For Hf3TiTe8 (P2/m), the goal is an in-plane stress of 0.6 GPa within 0.1 GPa, and the biaxial strain in the (001) plane that gives it is sought through PBE+D3(BJ) calculations in VASP 6.6.1. Runs are possible at -1.5, -0.75, +0.75 and +1.5 % only, so the answer has to be one of these settings.

With the setting at +1.5 %, the first result is 1.3 GPa.

So far the result is too high, and because more stretching needs more tensile stress, the search moves to +0.75 %. There the calculation gives 0.7 GPa.

That result lies close enough to 0.6 GPa, so no further run is needed.